Choice of the biaxial strain in the (010) plane for a prescribed volume per atom of Si3GeO8 (Immm)

Calculations with r2SCAN (unnamed code) are used to find the biaxial strain in the (010) plane that brings the volume per atom of Si3GeO8 (Immm) to 7.98 Å³, within 0.03 Å³. Calculations are available only at the following settings: -1.5, 0, +1.5 and +3 %.

An initial run at 0 % gives 8.16 Å³. The current value is too high. Since stretching a crystal usually gives it more volume, the next run uses −1.5 % and gives 7.96 Å³. As this is within tolerance of the target value, no further runs are needed. The interpolated setting for exactly 7.98 Å³ is about −1.35 %.